Finding the pressure that gives ZnCu2GeSe4 (I-42m) its target volume per atom

We want the pressure at which the volume per atom of ZnCu2GeSe4 (I-42m) comes to 20.661 Å³, give or take 0.030 Å³. Calculations with LDA in CP2K 2026.2 should tell us. The choice is restricted to the settings we can actually run, which are 0, 0.5, 1 and 2 GPa.

Our first run is at 0 GPa. It comes out at 20.945 Å³. So far the result is too high. We know that pressure lowers the volume per atom, so that points to 0.5 GPa as the next setting. It gives 20.808 Å³. A straight line through the last two runs reaches the target at about 1.04 GPa. The nearest available setting is 1 GPa, which gives 20.677 Å³. That is inside the tolerance, so the search stops here after three runs.

All of the runs mentioned so far are summarised below, in the sequence in which they were made.

```
pressure (GPa),volume per atom (Å³)
0,20.945
0.5,20.808
1,20.677
```